Goal: among 10 crystals of space group C2/m, one with a density of 8.5 g/cm³, within 0.1 g/cm³. Candidates run one by one with LDA in VASP 6.6.1. Mean atomic mass, already known, for each candidate:

| candidate | mean atomic mass (u) |
|---|---|
| HfTi2 | 91.4 |
| Zr4ZnPt | 104.2 |
| FeCoNi | 57.8 |
| Ti4ZnPt | 75.3 |
| Li2TaNbN4 | 43.0 |
| NaCrO2 | 26.7 |
| CrAuO2 | 70.2 |
| Hf3NbSe8 | 105.0 |
| Li2TaBiN4 | 57.5 |
| MgSn2O4 | 46.5 |

Earlier results for crystals of space group C2/m show that those with a higher mean atomic mass mostly have a higher density. This guides the choice.

The first candidate, Zr4ZnPt, gives 9.1 g/cm³. This is too high, so a crystal with a lower mean atomic mass is taken next: HfTi2, whose mean atomic mass is 91.4 u. It gives 8.6 g/cm³. It is within tolerance, so this is the crystal sought.